For NbRh (Pmma), the volume per atom is to be brought to 15.31 Å³, within 0.01 Å³, by choosing the strain along [010] under uniaxial stress. Calculations with PBEsol in VASP 6.6.1 at different settings settle the question. Calculations are available only at -2, -1, 0, +1 and +2 %, so the answer has to be chosen from among these settings.

Starting at 0 %, the result is 15.38 Å³.

The result up to now is too high. It is known that stretching a crystal usually gives it more volume, so the setting should be changed in that sense, and we therefore try -1 %, obtaining 15.31 Å³.

With this result inside the tolerance, the search is finished.